Which of 9 crystals of space group Pmm2 has a Young's modulus of 82.7 GPa, within 7.0 GPa? Young's modulus is calculated one candidate at a time with PET-OMat-S in UPET.

From earlier calculations, the candidates have the following volumes per atom.

```json
[
  {"candidate": "BaSrAl2Pt2", "volume per atom (Å³)": 26.44},
  {"candidate": "Si5Sn3", "volume per atom (Å³)": 25.66},
  {"candidate": "Ni3Pd3Sn2", "volume per atom (Å³)": 14.84},
  {"candidate": "In6AsP5", "volume per atom (Å³)": 26.95},
  {"candidate": "Al6Co2Ni2CuPt", "volume per atom (Å³)": 12.60},
  {"candidate": "Fe2Ni5Pt", "volume per atom (Å³)": 11.72},
  {"candidate": "AgIrW2", "volume per atom (Å³)": 15.70},
  {"candidate": "Ga6As4PN", "volume per atom (Å³)": 20.90},
  {"candidate": "CoCuRu2", "volume per atom (Å³)": 12.70}
]
```

Earlier results for crystals of space group Pmm2 show that those with a larger volume per atom mostly have a lower Young's modulus. This guides the choice. Ga6As4PN first: 106.7 GPa. To bring the result down, Si5Sn3 was tried, having a larger volume per atom of 25.66 Å³. It gives 86.6 GPa. This is the crystal sought, found after two runs.